For MoB (Cmcm), the biaxial strain in the (100) plane is sought at which the maximum zone-centre phonon frequency without LO shift equals 640.1 cm⁻¹ to within 4.0 cm⁻¹. The calculations employ HSE06 and were run in the unnamed plane-wave code. Only the settings 0, +1.2, +2.4 and +3.6 % are open to calculation in the present work.

The initial run was made at 0 % and produced 695.1 cm⁻¹. The first run used the setting at one end of the range, and its value came out too high. That leaves only the settings on one side, so +2.4 % is tried next. It gives 639.5 cm⁻¹. The result is within the tolerance, so no further runs are required. Between the runs, an interpolation places the exact value of 640.1 cm⁻¹ at about +2.37 %.